### Search over biaxial strain in the (001) plane for a target mean nearest-neighbour distance of BaSrZrSnO6 (F-43m)

Target: a mean nearest-neighbour distance of 2.207 Å (within 0.002 Å) for BaSrZrSnO6 (F-43m). The biaxial strain in the (001) plane is varied and each setting is calculated with LDA in GPAW 26.7.0. Calculations are available only at -2, -1, 0, +1 and +2 %.

First run: 0 %, giving 2.203 Å. The value so far is too low. Since stretching a crystal usually moves its atoms apart, the next run uses +1 %, which gives 2.208 Å. This is within the tolerance of the target, and the search ends after two runs.